## Finding the biaxial strain in the (001) plane at which Zr2Hf5C7 (I4/mmm) attains a chosen volume per atom

Using PBEsol in VASP 6.6.1, I searched for the biaxial strain in the (001) plane at which the calculated volume per atom of Zr2Hf5C7 (I4/mmm) equals 12.17 Å³ to within 0.03 Å³. Calculations can be carried out only at the following settings: -3, -2, -1 and 0 %.

I began at 0 % and obtained 12.36 Å³. Given that stretching a crystal usually gives it more volume, and that the value so far was too high, the appropriate next setting was -2 %. At this setting I found 11.97 Å³. The last two runs, joined by a straight line, point to about -1.0 %. At -1 %, the closest available setting, I obtained 12.16 Å³. The result agrees with the target within the tolerance, and the search was complete after three runs.

For reference, I give every run in the following table, in the order in which it was performed.

| strain (%) | volume per atom (Å³) |
|---|---|
| 0 | 12.36 |
| -2 | 11.97 |
| -1 | 12.16 |